Search over biaxial strain in the (0001) plane for the target volume per atom of Nb6Co7 (R-3m)

This search looks for the biaxial strain in the (0001) plane at which the volume per atom of Nb6Co7 (R-3m) comes to 14.291 Å³, within 0.030 Å³, using PET-OMat-S in UPET 0.3.1. We can run calculations only at 0, +1, +2 and +3 %.

The search begins at +1 %, with a result of 13.948 Å³.

Because stretching a crystal usually gives it more volume, a result that is too low points to +3 % as the next setting. That run gives 14.291 Å³. This value falls within the tolerance, and the search concludes.